## Density of states near the Fermi level target across crystals of space group P4/mmm

Goal: among 9 crystals of space group P4/mmm, find one with a density of states near the Fermi level of 0.72 states/eV per atom, within 0.03 states/eV per atom. Density of states near the Fermi level is calculated one candidate at a time with r2SCAN in Quantum ESPRESSO 7.5. The crystal structures used here had been relaxed with PBE. Available beforehand: mean atomic mass for every candidate.

| candidate | mean atomic mass (u) |
|---|---|
| TiNiSi2 | 41 |
| TiIrSi2 | 74 |
| TaAlCo2 | 81 |
| TiPdSi2 | 53 |
| Hf3Mn | 148 |
| TiPtSi2 | 75 |
| K2FeCuH6 | 20 |
| FeNi6Pt | 75 |
| Fe2CoPd | 69 |

For crystals of space group P4/mmm, a higher mean atomic mass has mostly gone with a higher density of states near the Fermi level in earlier results. That trend steers the selection.

The first crystal calculated is TiPtSi2, with a density of states near the Fermi level of 0.56 states/eV per atom. This lies below the target. A crystal with a higher mean atomic mass is tried next: TaAlCo2, at 81 u. The result is 0.70 states/eV per atom. Search closed. TaAlCo2 reaches 0.70 states/eV per atom against a target of 0.72 states/eV per atom.